The target is a density of states near the Fermi level of 0.45 states/eV per atom, with a tolerance of 0.02 states/eV per atom. There are 16 films that contain calcium to choose from. We calculate them one at a time, with PBEsol in VASP 6.6.1. Here is a table of the mean nearest-neighbour distance for all candidates. The values come from earlier calculations.

```
candidate           crystal structure                    film  mean nearest-neighbour distance (Å)
Ca2ZnAg(010)                     Amm2                   4.0 Å                                2.819
Sr3CaZn2P3Br3(110)                  –  9 Å, Zn at the surface                                2.925
CaHfZnIr(110)                   F-43m                   7.0 Å                                2.728
CaCo2As2(101)                       –  7 Å, As at the surface                                2.373
Ca2N(11-20)                      R-3m                   8.9 Å                                2.264
CaAlPd2(110)                        –  9 Å, Ca at the surface                                2.603
CaMn2P2(11-20)                  P-3m1                   7.5 Å                                2.346
CaMg2(10-10)                 P6_3/mmc                  10.8 Å                                3.206
CaCdPb(10-10)                   P-62m                  20.0 Å                                3.065
Ca3Au(100)                       Pnma                   7.8 Å                                3.067
CaGaN(100)                     P4/nmm                   7.1 Å                                1.991
SrCaLa2(11-20)                      –  8 Å, Ca at the surface                                3.505
CaAg(100)                        Cmcm                   4.0 Å                                2.892
CaNi2P2(100)                   I4/mmm                   3.9 Å                                2.287
CaNi2Si2(100)                  I4/mmm                   3.9 Å                                2.354
CaCo2P2(100)                   I4/mmm                   7.6 Å                                2.264
```

Here is a useful pattern from earlier results. Among films that contain calcium, the density of states near the Fermi level is mostly higher when the mean nearest-neighbour distance is larger. This guides the search. Let us begin with SrCaLa2(11-20). Its density of states near the Fermi level is 1.87 states/eV per atom. This result is too high. So we pick a crystal with a smaller mean nearest-neighbour distance. We choose CaGaN(100), whose mean nearest-neighbour distance is 1.991 Å. It gives 0.32 states/eV per atom. This falls short of the target. Next we look for a larger mean nearest-neighbour distance. We take Ca2N(11-20), whose mean nearest-neighbour distance is 2.264 Å. It yields 0.36 states/eV per atom. A straight line through the last two results puts the target at a mean nearest-neighbour distance of about 2.878 Å. Of the remaining candidates, CaAg(100) comes nearest (2.892 Å), and it gives 0.45 states/eV per atom. Here we have found the crystal we were looking for. No more candidates need checking.